This search looks for the strain along [11-20] under uniaxial stress that gives Mo2TeSe3 (P3m1) a uniaxial stress of -1.603 GPa, to within 0.200 GPa. Each run is a PBE+D3(BJ) calculation in VASP. Calculations are available only at -1, -0.5, +0.5 and +1 %.

A first calculation at +1 % yields 1.552 GPa. The result so far was too high. Since more stretching needs more tensile stress, the next run used -0.5 %. It gave -0.830 GPa.

By a linear estimate, the target lies at about -0.99 %. The run is made at -1 %, the nearest possible setting. It yields -1.698 GPa. The result lies within the tolerance. No further runs were needed.